For SrTi2PbO6 (P4mm), the pressure is varied until the density is within 0.020 g/cm³ of 6.662 g/cm³. The runs use PBE in VASP 6.6.1. No runs can be made at settings other than 0, 2.5, 5 and 7.5 GPa.

Starting at 7.5 GPa, the result is 6.764 g/cm³.
The last result is too high. Given that pressure raises the density, the search moves to 5 GPa. This setting yields 6.652 g/cm³.
This run is within the tolerance. No further settings are tried.